The goal is to find the biaxial strain in the (001) plane that gives SiC (Amm2) a mean nearest-neighbour distance of 1.801 Å, within 0.001 Å. Calculations with non-SCC DFTB in DFTB+ 25.1 are used for this. The set of possible settings is 0, +1, +2 and +3 %, and no others can be run.

The first run, at 0 %, gives 1.793 Å.

So far the result is too low. Since stretching a crystal usually moves its atoms apart, the next setting should be +2 %. The run with +2 % gives 1.808 Å.

I drew a straight line through the last two results. It meets the target at about +1.1 %. The nearest setting is +1 %, which gives 1.801 Å.

This value is close enough to 1.801 Å. No further runs are needed.

The runs described so far are listed below. The first run is at the top.

```json
[
  {"strain (%)": 0, "mean nearest-neighbour distance (Å)": 1.793},
  {"strain (%)": 2, "mean nearest-neighbour distance (Å)": 1.808},
  {"strain (%)": 1, "mean nearest-neighbour distance (Å)": 1.801}
]
```